Which thickness of a film with (001) faces gives Ga2O3 (C2/m) a minimum direct gap of 1.291 eV, to within 0.010 eV? We find out by calculating with rev-vdW-DF2 in CP2K 2026.2. Before these calculations, we relax the crystal structures with a different method, LDA. The settings we can actually compute are 5.6, 11.2, 16.8 and 22.3 Å, and that is the full list.

Our first try is at 16.8 Å, and it comes out at 1.261 eV. That is too low, and one run doesn't tell us which way to go, so we try 11.2 Å next, which gives 1.289 eV. That falls inside the tolerance around the target, and we are done after two runs.